Let's find the pressure at which the change in volume per atom of GaIn3 (Cmmm) hits -5.2 %, within 0.2 %. We use SIESTA 5.4.2 with LDA for each run. Keep in mind that runs are possible only at 1, 2, 3 and 4 GPa, and at no other setting.

Starting at 2 GPa, we get -3.7 %. That is too high, and from one run we can't tell which way to go. So we try 4 GPa as well, which gives -6.6 %.

A straight line through the last two runs reaches the target at about 3.0 GPa. The nearest setting we can use is 3 GPa, and it gives -5.2 %. Close enough, so no further runs are needed.